**Screening crystals of space group Immm for a given volume per atom**

The question is which of 10 crystals of space group Immm has a volume per atom within 0.08 Å³ of 8.83 Å³. Rigid-ion Morse calculations in LAMMPS are done for one candidate at a time. The table lists the mean atomic mass of the candidates, which is already available.

```
candidate,mean atomic mass (u)
ZrSi2SnO8,33
Ti3SnO8,33
SiSn3O8,43
Ti3GeO8,29
TiSi3O8,22
TiSi2SnO8,29
ZrTi3O8,30
TiSi2GeO8,25
SiGeSn2O8,39
Ti3SiO8,25
```

Among crystals of space group Immm, a higher mean atomic mass has mostly gone together with a larger volume per atom in earlier results, and the choice was made accordingly.

The first calculation is for ZrSi2SnO8 and gives 10.31 Å³. Too high a value calls for a lower mean atomic mass. The next candidate, TiSi3O8 with 22 u, gives 8.88 Å³. This is the crystal being searched for, and the search ends after two runs.